The aim is to find the biaxial strain in the (11-20) plane at which ScAlCu2O4 (P-6m2) has a density of 4.49 g/cm³ (tolerance 0.01 g/cm³). Calculations were run with MACE-MPA-0 in MACE 0.3.16. The available settings are limited to -1.5, 0, +1.5 and +3 %.

The search begins at 0 %, which yields 4.66 g/cm³. The value so far is too high. Since stretching a crystal usually lowers its density, the next run used +3 %, which gave 4.49 g/cm³. With 4.49 g/cm³ at +3 %, the condition is satisfied and the search ends after two runs.